Target: a minimum direct gap of 2.530 eV, within 0.100 eV. Candidates: 12 crystals of four elements. Each is calculated in turn with r2SCAN in VASP. Known values of the mean nearest-neighbour distance, from earlier calculations:

```
candidate   structure  mean nearest-neighbour distance (Å)
KTi2BiO6       P4/mmm                                2.096
Ba3SrTi2O8       Amm2                                2.181
AlGa3Sb2P2       Amm2                                2.468
Be2GeSnAs4        I-4                                2.330
LaAl2BiO6         R32                                2.012
Ti2SnPb3O9       P4mm                                2.056
InB4Sb4P          I-4                                2.202
Pb5TeSe2S2      I-4m2                                2.918
Zr2HfGeO8        Amm2                                1.957
ZrSnPb2O6          Pm                                2.105
AlGaIn2P4          Cm                                2.411
SnBiPS6            R3                                2.358
```

Among crystals of four elements, a larger mean nearest-neighbour distance has mostly gone with a smaller minimum direct gap in earlier results. The choice follows this trend.

Be2GeSnAs4 comes first. Its minimum direct gap is 1.223 eV. Since the value is too low, Zr2HfGeO8 is tried next for its smaller mean nearest-neighbour distance of 1.957 Å. It gives 3.226 eV. Linear estimate: a mean nearest-neighbour distance of about 2.087 Å. Nearest remaining candidate: KTi2BiO6, at 2.096 Å. Result: 2.600 eV. A match. Search finished after three runs.